**Screening crystals of space group Cm for a set value of longitudinal speed of sound**

The search concerns 11 crystals of space group Cm. The aim is to find one with a longitudinal speed of sound of 4.031 km/s ± 0.070 km/s, calculating the candidates one at a time with SevenNet-l3i5 in SevenNet 0.13.0. The table gives the known mean atomic mass for every candidate.

| candidate | mean atomic mass (u) |
|---|---|
| GdAlGa2O6 | 42 |
| ScInO3 | 42 |
| Y4AlGaN6 | 45 |
| AlGa3In2Sb6 | 100 |
| Al2GaBAs4 | 54 |
| ZrTi2NbSi8 | 42 |
| Al3GaIn2Sb3As3 | 81 |
| MgZn4HgO6 | 49 |
| Rb3KTa4O12 | 61 |
| HfSnPb4Sb2O13 | 75 |
| Mg2ZnCd3O6 | 46 |

Earlier results for crystals of space group Cm show that those with a higher mean atomic mass mostly have a lower longitudinal speed of sound. This guides the choice.

The calculation for Al2GaBAs4, the first candidate, yields 4.967 km/s.

The result exceeds the target. The next candidate should have a higher mean atomic mass, and HfSnPb4Sb2O13, at 75 u, is chosen. It yields 5.061 km/s.

Contrary to the expected tendency, HfSnPb4Sb2O13 lies further from the target than before. The mean atomic mass alone does not decide the outcome, and the search goes on. Since the value is too high, the search moves to a higher mean atomic mass. AlGa3In2Sb6, with 100 u, gives 3.247 km/s.

The value lies below the target. Next comes Al3GaIn2Sb3As3, which has a lower mean atomic mass, namely 81 u, and gives 4.074 km/s.

The search is complete. This crystal is the one that was looked for.